Using PBE in GPAW 26.7.0, we seek the strain along [010] under uniaxial stress for which the density of GaAlSb2 (Cm) comes to 4.692 g/cm³, allowing a tolerance of 0.007 g/cm³. Only the settings -1.5, 0, +1.5 and +3 % were available for the calculations, and any answer must be drawn from them.

A first calculation at +1.5 % gives 4.672 g/cm³.

The value so far was too low. Because stretching a crystal usually lowers its density, the next run used 0 %, which gave 4.709 g/cm³.

Neither 0 % nor +1.5 % meets the target within the tolerance, even though these neighbouring settings give results on either side of 4.692 g/cm³. The smaller deviation belongs to 0 %, which gives 4.709 g/cm³, while a straight line between the two results reaches the target near +0.7 %.